Tuning the mean nearest-neighbour distance of GaIn3Se2S2 (P3m1) by share of S replaced by Te

This search looks for the share of S replaced by Te at which the mean nearest-neighbour distance of GaIn3Se2S2 (P3m1) hits 2.550 Å to within 0.006 Å, using PBE+D3(BJ) as implemented in VASP. Calculations can be done at 0, 16.7, 50, 83.3 and 100 %, and at no other setting.

At 50 % the result is 2.597 Å. That is too high, and a single run does not tell us which way to go, so we make a second run at 0 %. It gives 2.552 Å. That meets the target of 2.550 Å within the tolerance, so no further runs are needed.